**MoP (WC type) and its Fermi velocity: a scan of biaxial strain in the (0001) plane**

To find the biaxial strain in the (0001) plane giving MoP (WC type) a Fermi velocity of 6.235 ×10⁵ m/s (tolerance 0.030 ×10⁵ m/s), a series of WC calculations was carried out in Quantum ESPRESSO. The settings open to calculation are limited to -3, -2, -1 and 0 %.

The search begins at -3 %, which gives 6.890 ×10⁵ m/s. With the first result too high at an end of the range, only one side of the settings was left to try. Setting -1 % came next and yielded 6.491 ×10⁵ m/s. On a linear estimate from the two latest runs, the target lies near +0.3 %. The nearest setting is 0 %, giving 6.232 ×10⁵ m/s. This lies within the tolerance, so the search ends here.

All runs described above are listed below in the order in which they were carried out.

<table>
<tr><th>strain (%)</th><th>mean Fermi velocity (×10⁵ m/s)</th></tr>
<tr><td>-3</td><td>6.890</td></tr>
<tr><td>-1</td><td>6.491</td></tr>
<tr><td>0</td><td>6.232</td></tr>
</table>